To find which of 13 crystals of space group C2/c that contain nitrogen reaches a density of 10.3 g/cm³ (within 0.3 g/cm³), I ran PBEsol in VASP 6.6.1 on one candidate after another. The mean atomic mass is already known for every candidate, as listed below.

```
candidate   mean atomic mass (u)
YScAlN3                     33.8
SrC2S2N2                    29.1
Ta3NbN4                     86.5
YWN3                        63.0
Sc3Ga2InN6                  39.4
BaN2                        55.1
YIn2N3                      60.1
SrTe2C2N2                   56.4
SrC2N2O2                    24.5
YSc2N3                      36.8
HfTi2N3                     52.7
Sc3GaN4                     32.6
BaC2S2N2                    36.2
```

For crystals of space group C2/c that contain nitrogen, earlier results show that those with a higher mean atomic mass mostly have a higher density, so I used that to guide the choice.

1. I started with YScAlN3, which gives 4.9 g/cm³.
2. To bring the value up, YWN3 is chosen for its higher mean atomic mass (63.0 u). Result: 7.0 g/cm³.
3. That is too low. The next candidate has a higher mean atomic mass. It is Ta3NbN4, at 86.5 u, and it gives 13.7 g/cm³.

Going through my results again, the search rule says the crystal I want should have a mean atomic mass somewhere from 63.0 u to 86.5 u. I checked the candidates I haven't run yet, and none of them lands there. The closest value I have is 7.0 g/cm³, for YWN3, so I'll leave the search at that.